# Worked solution: matching the mean nearest-neighbour distance of Co3InN (Pm-3m) by choice of strain along [111] under uniaxial stress

I search for the strain along [111] under uniaxial stress at which the mean nearest-neighbour distance of Co3InN (Pm-3m) comes to 2.0766 Å, accepting a deviation of 0.0006 Å. Each run is a PBE calculation in GPAW. I can only carry out calculations at -2, -1, 0, +1 and +2 % and at no other setting.

Starting at 0 %, I get 2.0860 Å. The result is too high. I know that stretching a crystal usually moves its atoms apart, so the next setting is -2 %. It gives 2.0763 Å. This is within the tolerance, so the search ends here after two runs.